The task is to find the share of In replaced by Ga that brings the lattice parameter a of InP (zinc blende) to 5.58 Å. A deviation of up to 0.02 Å is accepted. We use PBE in CP2K 2026.2. Only the settings 0, 25, 50, 75 and 100 % are available for runs.

The search begins at 100 %, with a result of 5.51 Å. The search started from an extreme setting. That run gave a value that was too low. All remaining settings therefore lie on one side. The next choice was 75 %, which gave 5.63 Å. No setting meets the target of 5.58 Å. It falls between the results for 75 % and 100 %, which are neighbours. Both miss the tolerance. 75 % comes closest, at 5.63 Å. Linear interpolation places the target near 85 %.